### A crystal with a target volume per atom among crystals that contain phosphorus

I looked for a crystal among 13 crystals that contain phosphorus with a volume per atom of 29.1 Å³ within 0.6 Å³, calculating one candidate at a time with PBEsol in VASP 6.6.1.

Below is the mean atomic mass of each candidate, which is already known.

| candidate | mean atomic mass (u) |
|---|---|
| Cs3KP2O6F2 (Pmn2_1) | 45.3 |
| TaNb2PO10 (P-4) | 39.8 |
| Al7GaAs6P2 (Imm2) | 48.1 |
| Al2Ga5As5P2 (R3m) | 59.9 |
| InFePN (Pmm2) | 53.9 |
| MnFeP2 (Pmn2_1) | 43.2 |
| In5As3P2 (Cm) | 86.1 |
| Al3GaP4 (Cm) | 34.3 |
| Ga3AsP2O12 (C2) | 29.9 |
| In3AsP2 (Imm2) | 80.2 |
| In5SbAs3P (P1) | 95.2 |
| SbP3 (Pm) | 53.7 |
| Pd3P (Pnma) | 87.6 |

The choice of candidates rests on earlier results for crystals that contain phosphorus: those with a higher mean atomic mass mostly have a larger volume per atom. The first candidate is SbP3, with a volume per atom of 20.2 Å³. The value is too low, so a higher mean atomic mass is needed. Pd3P, at 87.6 u, gives 14.3 Å³. Against the rule of thumb, Pd3P moved the value away from the target. The mean atomic mass evidently does not decide alone. I continued from there. Since the value is too low, the next choice is In5SbAs3P, whose mean atomic mass is higher at 95.2 u. The result is 28.9 Å³. That meets the target of 29.1 Å³, and the search stops after three runs.